Using LAMMPS with rigid-ion Morse, a series of runs for SnSiO4 (Cmmm) was made to locate the strain along [001] under uniaxial stress that gives a volume per atom of 10.126 Å³ to within 0.004 Å³. Runs are restricted to -1, -0.5, 0, +0.5 and +1 %.

Starting at 0 %, the calculation yields 10.080 Å³.
Given that stretching a crystal usually gives it more volume, and that the value so far is too low, the next setting is +0.5 %. It gives 10.102 Å³.
From a straight line through the two most recent results, the target should be met at roughly +1.05 %. At +1 %, the nearest available setting, the result is 10.124 Å³.
Since this is within the tolerance, no further runs are needed, and the search is complete after three runs.